The task is to find out at which biaxial strain in the (100) plane the strain normal to the plane of RuSb2 (Pnnm) equals -0.99 %, within 0.10 %, using calculations with PBEsol in VASP. The available settings are -1.5, -0.75, +0.75 and +1.5 %, and runs can only be done at these values.

We start at +0.75 % and get -0.53 %. The current result is too high. We can use what we know, namely that a crystal that is stretched in a plane usually gets thinner across it, to pick +1.5 % as the next setting. It gives -1.06 %. We have hit the target of -0.99 % closely enough, so no more runs are needed. In total the search took two runs.